Matching a required volume per atom within a set of crystals of space group P6/mmm

The task is to find which of 13 crystals of space group P6/mmm has a volume per atom of 20.4 Å³, within 0.8 Å³. The volume per atom is calculated with PBE in VASP 6.6.1, one candidate at a time. The mean atomic mass is already known for all candidates. It is listed in the following table.

```
candidate  mean atomic mass (u)
AlC5                      14.51
W3Sn2P                   136.65
K2BO3                     22.83
BaHf3O2                  117.47
MgCd2O3                   49.52
SiC2F                     17.78
Ni2Si                     48.49
Sr3Ta2O                  106.79
WB2                       68.49
La5PdBr2                 120.10
Sc3Re                     80.27
Mo2S                      74.65
Dy2Ti                    124.29
```

Among crystals of space group P6/mmm, a higher mean atomic mass has mostly gone together with a larger volume per atom in earlier results, and the search makes use of this.

For La5PdBr2, the first candidate, the calculation gives a volume per atom of 28.8 Å³.

To bring the value down, we move to a lower mean atomic mass and take Sc3Re, at 80.27 u. The calculation gives 20.3 Å³.

The search ends with Sc3Re, whose value of 20.3 Å³ is close enough to 20.4 Å³. It took two runs.